# Finding a target formation energy among crystals that contain yttrium

Goal: which of 12 crystals that contain yttrium has a formation energy of −2.8860 eV/atom, within 0.1000 eV/atom? Formation energy calculated one candidate at a time, with PBE in VASP 6.6.1.

Known from earlier runs: the mean nearest-neighbour distance of each candidate. See the table.

| candidate | structure | mean nearest-neighbour distance (Å) |
|---|---|---|
| YSc2BiO6 | P-3m1 | 2.1317 |
| Y4PN3 | Pm-3m | 2.5672 |
| YAlIn2N4 | I-4m2 | 2.1785 |
| YAl2N3 | Pmmm | 2.1547 |
| YSc6InN8 | Pmm2 | 2.2561 |
| YZn4Au | P6/mmm | 2.7024 |
| Y2Si2O7 | P2_1/c | 1.7555 |
| YIn3 | Cu3Au type | 3.2901 |
| YN | P6_3/mmc | 2.3241 |
| YSc2F9 | P-3m1 | 2.0466 |
| Y2ScInN4 | Cmme | 2.3518 |
| YAl3P3N | Cm | 2.1842 |

Among crystals that contain yttrium, earlier results link a larger mean nearest-neighbour distance to a higher formation energy in most cases. The choice follows this. Began with YSc6InN8, which gives −1.5733 eV/atom. Too high. Next comes Y2Si2O7, whose mean nearest-neighbour distance is smaller at 1.7555 Å. Its result is −3.2529 eV/atom. Linear estimate: mean nearest-neighbour distance near 1.8649 Å. Nearest remaining candidate is YSc2F9, at 2.0466 Å. Got −4.0220 eV/atom. Wrong direction with YSc2F9, despite its mean nearest-neighbour distance. Keep searching. Under target, so larger mean nearest-neighbour distance next. Candidate YAl3P3N, mean nearest-neighbour distance 2.1842 Å. Result: −0.8760 eV/atom. Linear estimate for mean nearest-neighbour distance: 2.0963 Å. YSc2BiO6 is closest among those left, with 2.1317 Å. Value −2.9278 eV/atom. This crystal is the one we wanted. Search done after five runs.